Using the unnamed code at the PBEsol level, we searched for the share of In replaced by Ga giving AlIn3O6 (R3) a Young's modulus of 276.5 GPa, within 4.0 GPa. Calculations can only be run at the following settings: 0, 33.3, 66.7 and 100 %.

The first run, at 66.7 %, gives 234.9 GPa. That is too low, and one run does not show which way to go, so we tried 100 % next, which gives 277.1 GPa. That is within the tolerance of the target, so the search stops here.